Among 10 films with (110) faces, one with an ionisation energy of 6.99 eV is wanted, to within 0.08 eV. The ionisation energy is obtained for each candidate in turn with PBE0@PBE, using GPAW. Before these calculations, the crystal structures were relaxed with PBE. Previous calculations give the band gap for each of the candidates. These values are set out in the table that follows.

```
candidate	crystal structure	film	band gap (eV)
BP(110)	–	11 Å, P at the surface	1.681
SnS2(110)	I-42d	10.8 Å	3.282
HfSnS4(110)	I4_1/a	6.6 Å	1.483
ZnTe(110)	zinc blende	10.9 Å	3.132
Y2Si2O7(110)	C2/m	10.8 Å	6.626
SrCa2Cl2F4(110)	–	10 Å, Cl at the surface	7.577
Al3PN2(110)	Cmc2_1	10.1 Å	3.802
Zn3SO2(110)	Cmc2_1	5.2 Å	4.099
AlB2P3(110)	Cmc2_1	15.5 Å	2.260
LiPS3(110)	C2/m	11.3 Å	3.983
```

Previous work on films with (110) faces shows that a larger band gap usually goes with a higher ionisation energy. Within films with (110) faces, this serves as a guide when choosing which candidate to calculate.

1. Beginning with SrCa2Cl2F4(110), the result is 9.96 eV.
2. Too high, so the search moves to a smaller band gap. ZnTe(110), at 3.132 eV, yields 6.10 eV.
3. A straight line through the last two results puts the target at a band gap of about 4.157 eV. Of the candidates left, Zn3SO2(110) comes closest (4.099 eV), and it gives 7.81 eV.
4. A linear estimate based on the last two results puts the required band gap at about 3.635 eV. The nearest candidate left is Al3PN2(110), with 3.802 eV, and the calculation gives 6.58 eV.
5. That falls short, so the next candidate is LiPS3(110), with a larger band gap of 3.983 eV. The calculation gives 7.53 eV.

Summary of the unsuccessful search: according to the rule used and the results to date, the required band gap lies between 3.802 eV and 3.983 eV. No candidate left untried falls in that range. Closest value: 6.58 eV, obtained for Al3PN2(110).